The question is which of 15 crystals that contain bismuth has a formation energy of -1.581 eV/atom, within 0.060 eV/atom. The formation energy is calculated with PBEsol in VASP 6.6.1, one candidate at a time.

For each candidate, the mean nearest-neighbour distance is known from previous calculations:

| candidate | structure | mean nearest-neighbour distance (Å) |
|---|---|---|
| Na2BiPO6 | R-3 | 1.87 |
| BaNaTiBiO6 | F-43m | 2.15 |
| PdBi2 | Pnnm | 2.73 |
| NaZnBi | P4/nmm | 2.98 |
| BiSb3 | R-3m | 2.94 |
| NiAuSn6Bi2 | P2 | 2.74 |
| CuBiC2O6 | R-3 | 1.50 |
| TaNbBi2 | Imm2 | 2.85 |
| AgBiPI | R3m | 2.80 |
| In3BiO6 | R3 | 2.16 |
| Ag2Bi2TeSCl4 | Amm2 | 2.67 |
| InBiS | P3m1 | 2.86 |
| BaCa2Bi2 | Cmc2_1 | 3.23 |
| LiPd4Bi2P | P4/mmm | 2.53 |
| AlGaBiAs | I2_12_12_1 | 2.54 |

Among crystals that contain bismuth, a larger mean nearest-neighbour distance has mostly gone with a higher formation energy in earlier results. That guided the choice here. The first candidate is AgBiPI, with a formation energy of -0.089 eV/atom. Above the target. BaNaTiBiO6 has a smaller mean nearest-neighbour distance, 2.15 Å, and gives -2.173 eV/atom. The last two results give a linear estimate of about 2.33 Å for the mean nearest-neighbour distance. Among the remaining candidates, In3BiO6 is nearest at 2.16 Å. It gives -1.540 eV/atom. This is the crystal I was looking for, so the search ends here.